Which of 11 crystals that contain gold has a minimum direct gap of 3.30 eV, within 0.07 eV? The minimum direct gap is calculated with r2SCAN in the unnamed code, one candidate at a time. Earlier calculations already give the formation energy of every candidate. Listed below.

```
candidate     structure  formation energy (eV/atom)
GaAuSnS4            I-4                       -0.47
AlAuS2         P6_3/mmc                       -0.88
Ga2CuAuS4           I-4                       -0.59
Cs2CuAuO2          C2/m                       -1.00
Ca2AuBrO2          R-3m                       -2.28
TlAu7O4            C2/m                       -0.08
Au4N3Cl3             C2                        0.76
ScAuSn     half-Heusler                       -0.87
Au4Br3N3             C2                        0.85
GaAuSiSe4           I-4                       -0.44
Rb2CuAuO2          C2/m                       -0.98
```

Earlier results for crystals that contain gold show that those with a higher formation energy mostly have a smaller minimum direct gap. Used this to choose the next candidate.

1. Started with Ga2CuAuS4. Its minimum direct gap comes out at 0.81 eV.
2. Since the last result is too low, tried Ca2AuBrO2 (a lower formation energy, -2.28 eV/atom) and got 3.25 eV.

This crystal meets the target of 3.30 eV. Search ended after two runs.